**Si2GeO6 (C222): setting the band gap by pressure**

The aim is to find the pressure at which the band gap of Si2GeO6 (C222) reaches 4.864 eV, to within 0.003 eV. Calculations with PBEsol+D3 in GPAW 26.7.0 are used for this. Structures come from an earlier relaxation with PBEsol. Only the following settings can be calculated: 0, 2.5, 5, 7.5 and 10 GPa.

The search starts at 5 GPa, which gives 4.810 eV. This is too low, and one run does not show which way to move, so a second run is made at 7.5 GPa. It gives 4.856 eV. Moving on in the same direction to 10 GPa gives 4.863 eV. That meets the target of 4.864 eV within the tolerance, and the search stops after three runs.